Finding the strain along [1-100] under uniaxial stress that gives Ga2BiAs (P3m1) a chosen density

We want to find the strain along [1-100] under uniaxial stress at which Ga2BiAs (P3m1) has a density of 6.14 g/cm³, give or take 0.01 g/cm³. To get there we run PBE calculations in GPAW. Keep in mind that runs are possible only at -2, -1, 0, +1 and +2 %, and at no other setting.

We begin at 0 %, which gives 6.17 g/cm³.
The result is too high. It helps to recall that stretching a crystal usually lowers its density. Following that, we try +2 %, which gives 6.11 g/cm³.
A straight line through the two most recent points crosses the target at about +1.0 %. Running at the nearest setting, +1 %, gives 6.14 g/cm³.
This is close enough to 6.14 g/cm³, and we can stop after three runs.